The aim here is to find the biaxial strain in the (100) plane at which CoNi2S4 (spinel) has a volume per atom of 14.8 Å³, give or take 0.1 Å³. Each run uses PET-MAD-S 1.6 in UPET. For this, the options are -2, -1, 0, +1 and +2 %, with nothing outside that list.

We start at 0 %, which gives 14.5 Å³.

The value so far is too low. Since stretching a crystal usually gives it more volume, the next run uses +2 %, which gives 14.8 Å³. This is close enough to 14.8 Å³, and the search ends.